Among 16 crystals of space group P3m1, I searched for one with a minimum optical phonon frequency within 4 cm⁻¹ of 63 cm⁻¹, calculating the candidates one at a time with PBEsol in Quantum ESPRESSO.

The following table shows, for every candidate, the mean nearest-neighbour distance known from earlier calculations.

| candidate | mean nearest-neighbour distance (Å) |
|---|---|
| LaAlInN3 | 2.273 |
| Ga2InP3 | 2.379 |
| TiZnN2 | 1.972 |
| Al4Sb3As | 2.585 |
| AlGa3P4 | 2.354 |
| Zn2CdS3 | 2.347 |
| Cd6Te3Se2S | 2.666 |
| ZrNbCN | 2.228 |
| Al2GaInN4 | 1.929 |
| CaZnCdSe3 | 2.564 |
| ZnBeS2 | 2.155 |
| LaYS3 | 2.761 |
| Cd3HgTeSe3 | 2.664 |
| Al5GaN6 | 1.900 |
| Mg2SeS | 2.477 |
| MgBeCdS3 | 2.285 |

I relied on a trend seen in earlier results for crystals of space group P3m1: where the mean nearest-neighbour distance is larger, the minimum optical phonon frequency mostly falls.

For the first candidate, Zn2CdS3, the minimum optical phonon frequency is 45 cm⁻¹.

That is too low, so I turned next to a crystal with a smaller mean nearest-neighbour distance: ZrNbCN, whose mean nearest-neighbour distance is 2.228 Å. It gives 192 cm⁻¹.

Too high, so I looked for a larger mean nearest-neighbour distance and took MgBeCdS3 (2.285 Å). The result is 43 cm⁻¹.

A straight line through the last two results puts the target at a mean nearest-neighbour distance of about 2.277 Å. Of the remaining candidates, LaAlInN3 comes nearest, at 2.273 Å. It gives 62 cm⁻¹.

I therefore take this crystal as the answer to the search, after four runs in total.